Which of 16 films that contain iron has a maximum atomic spin moment of 2.08 μB, within 0.04 μB? We calculate the maximum atomic spin moment for one candidate at a time with PBE in GPAW 26.7.0. The table below collects the mean nearest-neighbour distance of the candidates from earlier calculations.

\begin{tabular}{lrrr}
\hline
candidate & crystal structure & film & mean nearest-neighbour distance (Å) \\
\hline
AlFe(110) & CsCl type & 10.2 Å & 2.4811 \\
FeNi(110) & P4/nmm & 7.0 Å & 2.4619 \\
FeCoNi2B2(110) & Fmm2 & 7.3 Å & 2.0346 \\
AlFe3(110) & – & 8 Å, Fe at the surface & 2.4583 \\
Fe3Co(010) & Cmmm & 6.0 Å & 2.4397 \\
Fe2SiGe(100) & P2\_1 & 4.6 Å & 2.3457 \\
Fe2MoB4(001) & Immm & 12.6 Å & 1.9487 \\
Mn3Al5Fe2Ge5(100) & – & 10 Å, Fe at the surface & 2.4880 \\
FeGe(10-10) & P6/mmm & 11.5 Å & 2.4423 \\
Fe3Ni5Ru2(110) & – & 9 Å, Ru at the surface & 2.4936 \\
LiFeAs(100) & P4/nmm & 3.8 Å & 2.4357 \\
LaMnFeGe2(100) & I-4m2 & 6.2 Å & 2.5165 \\
FeMoGe2(001) & P2\_1 & 9.8 Å & 2.4030 \\
Fe2CoPd(110) & P4/mmm & 5.8 Å & 2.4715 \\
Fe4Ni(001) & – & 7 Å, Fe at the surface & 2.4513 \\
FeCoB2(010) & Amm2 & 4.3 Å & 1.9330 \\
\hline
\end{tabular}

The choice follows a trend in earlier results for films that contain iron: where the mean nearest-neighbour distance is larger, the maximum atomic spin moment is mostly larger as well. The first candidate is FeNi(110), with a maximum atomic spin moment of 2.89 μB. This is too high, so the next candidate has a smaller mean nearest-neighbour distance: FeCoNi2B2(110), at 2.0346 Å. It gives 2.65 μB. To bring the result down toward the target, we choose a smaller mean nearest-neighbour distance: FeCoB2(010) with 1.9330 Å, giving 2.05 μB. That identifies the crystal in question, which ends the search after three runs.